The task is to find, among 9 crystals of space group R-3m that contain boron, a crystal with a linear thermal expansion coefficient at 300 K of 9.21 ×10⁻⁶/K, give or take 0.20 ×10⁻⁶/K. We compute the candidates one by one with PET-OMAD-S in UPET.

Here is the formation energy of each candidate, taken from earlier calculations.

```
candidate	formation energy (eV/atom)
V2MoB6	-0.6330
Zr2AlB6	-0.6982
HfTi2B6	-1.0795
ZrTa2B6	-0.8590
ZrAl2B6	-0.3372
ScZr2B6	-1.0406
Nb2MoB6	-0.6292
TaMo2B6	-0.4637
TiTa2B6	-0.8848
```

Among crystals of space group R-3m that contain boron, formation energy and linear thermal expansion coefficient at 300 K mostly rise together: a higher formation energy tends to mean a larger linear thermal expansion coefficient at 300 K. This guides our choice. The search begins with V2MoB6. The result is 4.65 ×10⁻⁶/K. The value is below the target. We move to a higher formation energy and try TaMo2B6 (-0.4637 eV/atom), which gives 9.34 ×10⁻⁶/K. That is the crystal we were after. The search ends.